**Volume per atom of Al4SbAs3 (Pmm2) as a function of share of Sb replaced by P**

Problem: at which share of Sb replaced by P does the volume per atom of Al4SbAs3 (Pmm2) reach 25.0 Å³, within 0.1 Å³? Calculations with PBE in the unnamed code answer this. The calculations are restricted to the settings 0, 33.3, 66.7 and 100 %.

A first calculation at 100 % returns 22.8 Å³. The first run lies at a limit of the range, and its result is too low. Only one direction is left. The run at 66.7 % gives 23.5 Å³. The last step went the right way but not far enough, so the next run is at 33.3 %, further on. It gives 24.3 Å³. Fitting a straight line to the last two runs gives roughly 4 %. The closest setting is 0 %, where the value is 25.0 Å³. This meets the target 25.0 Å³ within the tolerance. The search ends, having taken four runs.